The question is at which share of Ge replaced by Sn the mean nearest-neighbour distance of GeTe (R3m) reaches 2.895 Å, within 0.010 Å. I answered it with PET-OMAD-S calculations in UPET. The calculations can only be done at 0, 25, 50, 75 and 100 %. Any answer has to come from that set.

The first setting tried is 25 %, which gives 2.871 Å. Too low. With only one point it isn't clear which way to move, so I tried 50 % next and got 2.896 Å. That's within the tolerance, so the search is done. Between the calculated settings, interpolation puts exactly 2.895 Å at around 49.0 %.